### Reaching a target effective hole mass in Cs2HgS2 (Pbam) by varying the biaxial strain in the (010) plane

The task is to find the biaxial strain in the (010) plane that brings the effective hole mass of Cs2HgS2 (Pbam) to 2.700 mₑ, within 0.050 mₑ. Each run is a PBEsol calculation in VASP 6.6.1. Runs are available only at -2.4, -1.2, 0 and +1.2 %.

The starting point is 0 %. There the value is 2.921 mₑ. This value is too high. One run does not show which way to go. So a second run is made at +1.2 %, and it gives 3.499 mₑ.

The value moved away from the target. We switch to the other side, at −1.2 %, which gives 2.672 mₑ. The result is close enough to 2.700 mₑ. The search is complete after three runs. To hit exactly 2.700 mₑ, interpolation suggests a setting of about −1.07 %.